Using PBE in the unnamed plane-wave code, I look for the share of Ca replaced by Sr at which Ca4LiGaAs4 (Cm) reaches a lattice parameter b of 4.24 Å, within 0.01 Å. I can run calculations only at the following settings: 0, 25, 50, 75 and 100 %.

Run one, at 100 %: 4.40 Å. My first run used the setting at one end of the range, and its result came out too high. That leaves only settings on one side, so I ran 50 % next, which gives 4.34 Å. Right direction, but too short a step. I continue to 25 % and get 4.30 Å. The last step went the right way but not far enough, so I go on to 0 %. It gives 4.24 Å. This meets the target within the tolerance, which ends the search after four runs.